Among 13 crystals that contain magnesium, the search is for a crystal with a volume per atom of 22.648 Å³, allowing 0.800 Å³. Each candidate's volume per atom is computed in turn with r2SCAN in the unnamed plane-wave code. As a guide, the following table gives the mean atomic mass of each crystal, already known.

```
candidate            mean atomic mass (u)
Mg3BeTe4 (P-43m)                    74.04
MgCo6Si2Ge4 (P-6m2)                 55.74
MgAlGaSe4 (I-4)                     62.41
Ca2MgGe2Pb (P-4m2)                  76.15
Mg5CdS6 (Cm)                        35.52
MgSe (zinc blende)                  51.64
CaLiMg3B3N6 (R-3m)                  16.89
Mg5SeS4 (C2/m)                      32.87
Mg2TiGeO6 (R3)                      26.51
MgCo2Si (Heusler)                   42.56
Mg2Ge2AsP3 (C2)                     45.21
Mg2Cd2HgTe3Se2 (C2)                101.48
Mg2Pb2As3P (R3m)                    89.84
```

In crystals that contain magnesium, as earlier calculations show, a higher mean atomic mass mostly coincides with a larger volume per atom. The search takes this tendency as its guide.

The first candidate is MgAlGaSe4, whose volume per atom comes out as 25.623 Å³. With the value above the target, MgSe is chosen for its lower mean atomic mass of 51.64 u. Its result is 26.291 Å³. The result for MgSe moved away from the target, against the rule of thumb, so the mean atomic mass is evidently not all that counts. The search continues. Since the value is too high, the next candidate should have a lower mean atomic mass. MgCo2Si, with 42.56 u, gives 11.195 Å³. The target should lie near a mean atomic mass of 49.45 u, by a straight line through the last two results. Mg2Ge2AsP3 has 45.21 u, the nearest value left. The calculation gives 22.670 Å³. This crystal is therefore the one sought, and the search ends here.